At which share of Al replaced by Ga does the density of Al2InSbAs2 (Imm2) reach 5.46 g/cm³, within 0.04 g/cm³? We answer this with r2SCAN calculations in VASP. The choice of settings is limited to 0, 25, 50, 75 and 100 %.

A first run at 25 % returns 4.79 g/cm³. Too low, but a single point does not tell the direction. The second run, at 0 %, gives 4.57 g/cm³. Since the last change led away from the target, we try 50 % instead and obtain 5.02 g/cm³. From the last two runs, a linear estimate gives roughly 99 %. The nearest setting is 100 %, with a result of 5.47 g/cm³. The value is close enough to the target, so the search ends after four runs.